This search looked for a crystal among 10 crystals that contain magnesium whose bulk modulus was 54.8 GPa to within 4.0 GPa. Each candidate was calculated separately with SevenNet-0 in SevenNet. For each candidate, formation energy was available from earlier calculations and is shown here.

```json
[
  {"candidate": "KMg3ZnAsO3 (Amm2)", "formation energy (eV/atom)": -1.53},
  {"candidate": "Mg4TeSe3 (P3m1)", "formation energy (eV/atom)": -1.15},
  {"candidate": "Mg5Cd2O7 (C2/m)", "formation energy (eV/atom)": -2.18},
  {"candidate": "Mg6ZnO7 (I4/mmm)", "formation energy (eV/atom)": -2.53},
  {"candidate": "LiMg5O3F5 (R3m)", "formation energy (eV/atom)": -3.01},
  {"candidate": "MgIn2O4 (spinel)", "formation energy (eV/atom)": -1.91},
  {"candidate": "MgZnSiGeO6 (R3)", "formation energy (eV/atom)": -2.15},
  {"candidate": "MgPbSe2 (R-3m)", "formation energy (eV/atom)": -0.88},
  {"candidate": "Mg4HfTiO8 (P222_1)", "formation energy (eV/atom)": -3.00},
  {"candidate": "Mg5SnO6 (C2/m)", "formation energy (eV/atom)": -2.28}
]
```

Candidates were picked using a trend seen in earlier results for crystals that contain magnesium, where those with a higher formation energy mostly showed a lower bulk modulus.

The search began with Mg4TeSe3, whose bulk modulus came out as 41.0 GPa. To bring the value up toward the target, KMg3ZnAsO3 was taken next for its lower formation energy of -1.53 eV/atom. The result was 52.5 GPa. With a result within the tolerance around the target of 54.8 GPa, this crystal was taken as the match after two runs.